Our question: at what strain along [001] under uniaxial stress does the uniaxial stress of Si4Ge5Sn (I-4) reach 0.6 GPa, within 0.1 GPa? We answer it with GFN1-xTB calculations in tblite 0.8.0. The answer must come from the settings we can actually run. Those are -1.6, -0.8, +0.8 and +1.6 %, and only those.

Our starting point is +1.6 %. There the value is 1.2 GPa. Physics tells us that more stretching needs more tensile stress. The value is too high, so we step to -0.8 %. The result is -0.6 GPa. A linear estimate gives about +0.80 %. We pick +0.8 %, the closest available setting. The run gives 0.6 GPa. The result lies within the tolerance. The search is over after three runs.